### A target band gap among crystals of space group C2/c

There are 13 candidates, all crystals of space group C2/c. The goal is a band gap of 1.3 eV, with a tolerance of 0.1 eV. Calculations use PBEsol in VASP 6.6.1, one crystal at a time. Structure relaxation used a different method: PBE.

The mean atomic mass of all candidates is already at hand:

```
candidate,mean atomic mass (u)
TiNbVN3,39.0
Zn3P2O8,29.7
Li2WO3,41.0
Ta2NbC3,81.8
Ta2O5,63.1
Zn3As2O8,36.5
NaBiO2,66.0
V2O5,26.0
GaAuS3,72.6
MgGeO3,29.0
Li2SnO3,30.1
Na2LiAgO2,32.1
Zn3Sb2O8,43.7
```

The choice is guided by earlier results for crystals of space group C2/c. There, a higher mean atomic mass usually means a smaller band gap. Zn3As2O8 is calculated first. It gives 2.2 eV. The result exceeds the target. So the search moves to a higher mean atomic mass, picking Zn3Sb2O8 (43.7 u). The result is 1.3 eV. This is the crystal that was looked for. The search took two runs.